Picking out one of the crystals that contain bromine by its minimum direct gap

Goal: find a crystal among 9 crystals that contain bromine with a minimum direct gap of 2.02 eV ± 0.20 eV. Each candidate gets its own HSE06@PBE run in GPAW. These runs start from structures that PBEsol had already relaxed.

The mean atomic mass is already known for each candidate:

| candidate | structure | mean atomic mass (u) |
|---|---|---|
| AlAuAsBr | Cc | 94.7 |
| Cs2NaBr3 | P-3m1 | 88.1 |
| Cs2Pb2H3Br3 | Pmm2 | 92.3 |
| K3BrCl2 | I4/mmm | 44.7 |
| Cs3BrCl2 | P-3m1 | 91.6 |
| Cs3NaIBrCl2 | P4/mmm | 87.4 |
| Cs2SnI4Br2 | Imm2 | 116.9 |
| NaMgHBr2 | P2/m | 41.6 |
| RbPbI2Br | P4/mmm | 125.3 |

Earlier results for crystals that contain bromine show that those with a higher mean atomic mass mostly have a smaller minimum direct gap. That guides which candidate to try. Candidate 1 is Cs3BrCl2, with a minimum direct gap of 5.82 eV. That's too high, so next is a crystal with a higher mean atomic mass: RbPbI2Br, at 125.3 u. It gives 1.73 eV. The last two results, joined by a straight line, point to a mean atomic mass of about 122.9 u. Among the candidates left, Cs2SnI4Br2 is nearest, with 116.9 u, and gives 1.00 eV. Against the rule of thumb, Cs2SnI4Br2 moved away from the target. Mean atomic mass is a guide, not the whole story. To raise the value, AlAuAsBr is calculated (mean atomic mass 94.7 u, lower): 2.01 eV. That is the one. Finished after four runs.